Finding the strain along [1-100] under uniaxial stress that gives MgAl (R-3m) a target volume per atom

The task is to find the strain along [1-100] under uniaxial stress at which MgAl (R-3m) has a volume per atom of 19.76 Å³, within 0.02 Å³. Calculations with PBE in CP2K provide the answer. Only the settings -3, -2, -1 and 0 % are available for runs.

Run one uses -3 % and returns 19.44 Å³. The current value is too low. From physics we know that stretching a crystal usually gives it more volume, so -1 % is the sensible next choice. It yields 19.66 Å³.

A straight line through the last two runs reaches the target at about -0.1 %. The nearest available setting is 0 %, which gives 19.75 Å³. The value is within the tolerance, and the search ends after three runs.